At which biaxial strain in the (001) plane does the volume per atom of Nb2O2F3 (C2/c) reach 12.964 Å³, within 0.020 Å³? I answer this with PBEsol calculations in Quantum ESPRESSO. In this workflow I am limited to the settings 0, +1, +2 and +3 %.

I start at 0 %, which gives 12.785 Å³.

The value so far is too low. Since stretching a crystal usually gives it more volume, I moved to +2 %, which gave 13.036 Å³.

Drawing a straight line through the last two points, I expect the target at about +1.4 %. The run at +1 %, the nearest setting, gives 12.913 Å³.

This search found no setting within the tolerance. The target, 12.964 Å³, lies between the results of the neighbours +1 % and +2 %. I keep +1 % as the closest, with 12.913 Å³, and a linear estimate between the two gives about +1.4 %.